The question here is at which pressure the lattice parameter c of AlB5N6 (Cm) reaches 4.2684 Å, within 0.0030 Å. We answer it with LDA calculations in VASP. The set of settings that can be run is fixed to 0, 4, 8 and 16 GPa.

Our first setting is 0 GPa, which gives 4.3009 Å. The current result is too high. It is known that pressure usually shortens the lattice parameters, so the search continues with 4 GPa. This gives 4.2846 Å.

The last two results, joined by a straight line, point to about 8.0 GPa. Running at the nearest available setting, 8 GPa, gives 4.2691 Å. This meets the target within the tolerance. The search took three runs in total.